Among 11 crystals of two elements, we look for one with a minimum direct gap of 4.3 eV within 0.1 eV, calculating candidates one at a time with TPSS in VASP. Before the calculations, each structure was relaxed with PBE.

Known values of mean atomic mass for the candidates are given below.

| candidate | mean atomic mass (u) |
|---|---|
| SnO2 (P6_222) | 50.24 |
| MgO (wurtzite) | 20.15 |
| Li2S (antifluorite) | 15.31 |
| Sc2O3 (Pnma) | 27.58 |
| SiGe (P3m1) | 50.36 |
| Ta2O5 (Pmm2) | 63.13 |
| TiO2 (Pbca) | 26.62 |
| Si13Ge (R3m) | 31.27 |
| NbN (I4_1md) | 53.46 |
| Ta2O5 (I4/mmm) | 63.13 |
| SiO2 (P3_221) | 20.03 |

The choice uses the trend found earlier for crystals of two elements: a higher mean atomic mass mostly comes with a smaller minimum direct gap.

The first candidate, Si13Ge, gives 1.5 eV.

Since the result is too low, we turn to a lower mean atomic mass and take Li2S (15.31 u). It gives 4.3 eV.

This crystal matches the target of 4.3 eV within tolerance and is the one sought, found after two runs.